# Searching among crystals of space group I-42m that contain phosphorus for a given Young's modulus

To find a Young's modulus of 70.13 GPa, within 2.00 GPa, among 8 crystals of space group I-42m that contain phosphorus, we calculate the Young's modulus of single candidates in turn, with PBEsol in the unnamed code. We start from values of formation energy that were already calculated for every candidate:

| candidate | formation energy (eV/atom) |
|---|---|
| Ga4SbAsP2 | -0.2734 |
| Cu2AgPSe4 | -0.1192 |
| BeAl2SiP4 | -0.4538 |
| Cu2PS4 | -0.2850 |
| In4SbAsP2 | -0.1441 |
| Al4SbAsP2 | -0.3896 |
| Cu3PS4 | -0.3292 |
| Th4As3PTe4 | -1.1865 |

Among crystals of space group I-42m that contain phosphorus, a higher formation energy has mostly gone together with a lower Young's modulus in earlier results, and this guides our choice. Our first candidate, Cu2AgPSe4, has a Young's modulus of 56.86 GPa. The value lies below the target. Moving to a lower formation energy, we calculate Ga4SbAsP2, whose formation energy is -0.2734 eV/atom, and get 108.15 GPa. A linear estimate from the last two results points to a formation energy of about -0.1591 eV/atom. Of those left, In4SbAsP2 is nearest at -0.1441 eV/atom. It gives 69.17 GPa. This is the crystal we were looking for, and the search ends here after three runs.